We look for the biaxial strain in the (0001) plane at which the density of Ga5As4P (R3m) reaches 5.02 g/cm³, within 0.01 g/cm³, and answer this with PBEsol calculations in VASP 6.6.1. We restrict the search to 0, +0.5, +1 and +1.5 %, since the setup allows runs at these settings only.

The first run, at +0.5 %, gives 5.06 g/cm³. The last run leaves the value too high. It is known that stretching a crystal usually lowers its density. Accordingly, the next run takes +1 %, giving 5.02 g/cm³. This is within the tolerance, so the search ends.